Target: an ionisation energy of 5.775 eV, within 0.050 eV, among 12 films with (10-10) faces. Each candidate is calculated in turn with HSE06@PBE in GPAW. The crystal structures were relaxed beforehand with PBE. Earlier calculations provide the band gaps below for the candidates.

```
candidate             crystal structure                    film  band gap (eV)
BaLiBi(10-10)                     P-62m                  21.8 Å            1.0
AlN(10-10)                     wurtzite                  16.3 Å            4.0
InP(10-10)                     wurtzite                  14.6 Å            1.4
ZnSe(10-10)                    wurtzite                  14.0 Å            2.5
SiC(10-10)                     wurtzite         5.4 Å, H-capped            4.5
ZnO(10-10)                     wurtzite                  14.2 Å            2.4
Mg2Zn3SnSe3S3(10-10)               P31m                   6.0 Å            1.9
Zn3Te2S(10-10)                        –  11 Å, S at the surface            2.1
BP(10-10)                      wurtzite                  11.1 Å            1.3
GaN(10-10)                     wurtzite                   8.4 Å            2.6
AlAs(10-10)                    wurtzite                  10.5 Å            2.3
CdSe(10-10)                    wurtzite                   3.8 Å            2.5
```

For films with (10-10) faces, earlier results show band gaps and ionisation energies rising together in most cases, and the choice of candidates follows this. We start with AlN(10-10), which gives 6.564 eV. Too high, so we move to a smaller band gap: GaN(10-10), with 2.6 eV, gives 6.526 eV. This is too high, so a crystal with a smaller band gap is next: Mg2Zn3SnSe3S3(10-10), at 1.9 eV. It gives 5.333 eV. By a straight line through the two latest results, the target lies near a band gap of 2.2 eV. AlAs(10-10), at 2.3 eV, is nearest and gives 5.747 eV. The result meets the target of 5.775 eV within tolerance, and the search ends with this crystal after four runs.